Of 13 crystals that contain chlorine, the one whose minimum direct gap equals 3.782 eV to within 0.200 eV is to be identified. Calculations are done singly, with PBE+D3(BJ) using VASP. Structural relaxation was carried out separately, with PBEsol, before the present calculations.

The mean atomic mass is already known for every candidate and is listed below.

```
candidate          mean atomic mass (u)
Cu2ICl (P3m1)                     72.36
CsRbCl2 (P4/mmm)                  72.32
Mg2BrCl3 (P-6m2)                  39.14
Li6ICl5 (Cmmm)                    28.82
Na5BrCl4 (R-3m)                   33.67
KClO4 (Pnma)                      23.09
CuCl (wurtzite)                   49.50
Cu5BrCl4 (I4/mmm)                 53.94
Na3Ag2Cl5 (Immm)                  46.20
K6ICl5 (Cmmm)                     44.89
Ag6ICl5 (Cmmm)                    79.28
BaCl2 (Pnma)                      69.41
KCl (rock salt)                   37.27
```

Previous results for crystals that contain chlorine point to an opposing tendency, namely that a higher mean atomic mass mostly accompanies a smaller minimum direct gap. This informs the choice.

First, KCl was calculated, giving 5.303 eV. The result exceeds the target. The next candidate is therefore Cu5BrCl4, whose mean atomic mass is higher at 53.94 u. Its result was 1.441 eV. Drawing a straight line through the previous two results pointed to a mean atomic mass of about 43.84 u. Among those left, K6ICl5 (44.89 u) was closest. Its result was 4.645 eV. The straight line through the two latest results met the target at a mean atomic mass of about 47.33 u, and Na3Ag2Cl5, at 46.20 u, was the nearest candidate left. It gave 2.138 eV. After four runs, no crystal meeting the condition has been found. The results and the search rule together place the mean atomic mass of the wanted crystal between 44.89 u and 46.20 u, a range that no remaining candidate occupies. Nearest to the target of 3.782 eV was K6ICl5, with 4.645 eV.